Sought: the biaxial strain in the (001) plane at which CrW2MoC4 (Pmm2) has a volume per atom of 9.83 Å³, within 0.01 Å³. Calculations with MACE-MPA-0 in MACE. The available settings are limited to -1.5, -1, -0.5 and 0 %.

First run at −1 % gives 9.78 Å³. The result is too low, and stretching a crystal usually gives it more volume. The search therefore continues with −0.5 %, giving 9.84 Å³. The search is complete after two runs, as this result lies within tolerance. Interpolating between runs gives about −0.583 % for exactly 9.83 Å³.